The task is to find which of 12 crystals that contain gallium has an effective electron mass of 0.44 mₑ, to within 0.03 mₑ. We work through the candidates one by one. The calculations use r2SCAN in VASP. We already have the minimum direct gap for each candidate from earlier calculations. Here they are.

| candidate | minimum direct gap (eV) |
|---|---|
| AlGaIn2P4 (Cm) | 1.652 |
| MgZn2GaInO6 (Pm) | 1.382 |
| Ga2Se3 (Pnma) | 1.679 |
| Ga4I7 (R-3m) | 1.103 |
| AlGa3Sb4 (P3m1) | 0.427 |
| LuAlGa2Se6 (R3) | 0.815 |
| Al2GaB2As5 (Imm2) | 0.668 |
| Al4GaSb4As (Cm) | 1.172 |
| Sc3AlGa2N6 (Cm) | 2.619 |
| AlGaB2N4 (R3m) | 4.070 |
| VGaC2 (P6_3mc) | 0.906 |
| AlGa3SbAs3 (Cm) | 0.801 |

Earlier results for crystals that contain gallium show a trend. Those with a larger minimum direct gap mostly have a larger effective electron mass. I used this to choose the next candidate.

The search begins with AlGa3Sb4. Its effective electron mass is 0.05 mₑ. That value is too low. We move to a larger minimum direct gap and take AlGaIn2P4, whose minimum direct gap is 1.652 eV. The result is 0.15 mₑ. This is too low. So we pick a crystal with a larger minimum direct gap: Sc3AlGa2N6, with 2.619 eV. It gives 0.35 mₑ. The value is too low, so the next crystal needs a larger minimum direct gap. We try AlGaB2N4 (4.070 eV) and get 0.41 mₑ. It meets the target within the tolerance. The search needed four runs to find this crystal.